Search among crystals of space group Cmmm that contain cobalt for a set Young's modulus

There are 10 crystals of space group Cmmm that contain cobalt. We need one with a Young's modulus of 102.8 GPa within 7.0 GPa. Each candidate is run separately with MACE-MPA-0 in MACE 0.3.16. Formation energy for each candidate, known from earlier calculations:

```
candidate    formation energy (eV/atom)
Co3Cu                              0.12
Co2NiPd                            0.08
Co3Ru                              0.16
Zr2InCoAu                         −0.49
Fe2CoNi                            0.00
CaZnAl8Co2                        −0.34
Co3Ni2Pd5                          0.05
In3CoNi2                          −0.08
Mn3CoIr2Ge6                       −0.14
LaGaInCo                          −0.40
```

Earlier results on crystals of space group Cmmm that contain cobalt are used here. In that group, the Young's modulus is mostly higher where the formation energy is higher.

We start with Fe2CoNi. Result: 150.5 GPa. Above target. Next candidate: In3CoNi2, whose formation energy is lower at −0.08 eV/atom. Result: 111.3 GPa. A linear estimate puts the target at about −0.10 eV/atom in formation energy. The nearest candidate left is Mn3CoIr2Ge6, with −0.14 eV/atom. Result: 184.2 GPa. Mn3CoIr2Ge6 breaks the rule of thumb. Its result is further from the target, so the formation energy alone is not enough. The search continues. As the result lies above the target, CaZnAl8Co2 is chosen next for its lower formation energy of −0.34 eV/atom. It yields 104.3 GPa. This is the crystal that was looked for. The search ends after four runs.